We wanted to find the biaxial strain in the (100) plane at which YTaO4 (P2/c) had a strain normal to the plane of 1.06 %, give or take 0.20 %. For that we ran LDA in SIESTA. Only the settings -3, -1.5, +1.5 and +3 % are admissible for the calculations.

At +3 %, the starting point, the calculation gave -2.10 %.

Since a crystal that is stretched in a plane usually gets thinner across it, and our value was too low, we went to -1.5 % next. It came out at 1.06 %. So we had hit the target within the tolerance and stopped.